Finding the share of Ga replaced by Hg at which Ga3AsP2 (Cm) reaches a target lattice parameter c

The share of Ga replaced by Hg is sought at which the lattice parameter c of Ga3AsP2 (Cm) reaches 11.09 Å, within 0.01 Å. This is answered by calculations with PET-OMAD-S in UPET 0.3.1. No settings other than 0, 5.56, 8.33 and 16.67 % can be used for the runs.

The first run is made at 0 %. It gives 11.03 Å. Too low a value was returned by the first run. That run had been made at an extreme setting. For this reason the remaining candidates all lie on one side, and 8.33 % is taken next. The result is 11.09 Å. The target of 11.09 Å is therefore reached within the tolerance. The search stops here.